The question for Ga2CdS4 (I-4) is at which share of Ga replaced by Al its band gap reaches 2.751 eV, within 0.030 eV. We are answering it with r2SCAN calculations in VASP 6.6.1. We can carry out the calculations at 0, 25, 50, 75 and 100 %, and at no other settings.

Starting from 75 %, we get 3.124 eV. Since the value is too high and one run can't show the direction, we checked 100 % as well, which gives 3.372 eV. Since the last step went the wrong way, the next run is at 50 %, on the other side. It comes out at 2.987 eV. From the last two points, a straight line hits the target at roughly 19 %. The closest setting on offer is 25 %, with a result of 2.857 eV. Following a straight line through the last two runs, the target should be near 5 %. At 0 %, the nearest setting available, we get 2.737 eV. We are now within the tolerance of the target, so no further runs are needed. In total the search took five runs.